# Searching crystals that contain boron for a chosen volume per atom

The aim was to find, among 10 crystals that contain boron, one whose volume per atom is 6.7 Å³ to within 0.5 Å³, calculating candidates one after another with PBE in VASP. The table gives the known mean atomic mass of every candidate.

| candidate | structure | mean atomic mass (u) |
|---|---|---|
| BeBCl2 | P-3m1 | 22.68 |
| B3C2 | Pn-3m | 11.29 |
| NaBI4 | P4/mmm | 90.23 |
| RuB4 | P6/mmm | 28.86 |
| TmAuB3 | Cmcm | 79.67 |
| TiB3 | Cu3Au type | 20.07 |
| PdRu2B4 | P3m1 | 50.26 |
| B3C | P-6m2 | 11.11 |
| B4Cl3 | P6/mmm | 21.37 |
| ZnB2P | P4/nmm | 29.49 |

Among crystals that contain boron, a higher mean atomic mass has mostly gone with a larger volume per atom in earlier results, and this guides which candidate to try.

Starting with TmAuB3, we obtain 17.4 Å³.

The result exceeds the target, so the next choice was PdRu2B4, with its lower mean atomic mass of 50.26 u. It gives 9.9 Å³.

A straight line through the last two results puts the target at a mean atomic mass of about 37.71 u. Of the remaining candidates, ZnB2P (29.49 u) comes nearest, and it gives 14.1 Å³.

The result for ZnB2P moved away from the target, against the rule of thumb, so the mean atomic mass is clearly not all that counts. We continued the search nonetheless. Since the result is too high, we chose B3C, whose mean atomic mass is lower at 11.11 u, and obtained 6.6 Å³.

That is close enough to the target, 6.7 Å³, and the search ends with this crystal after four runs.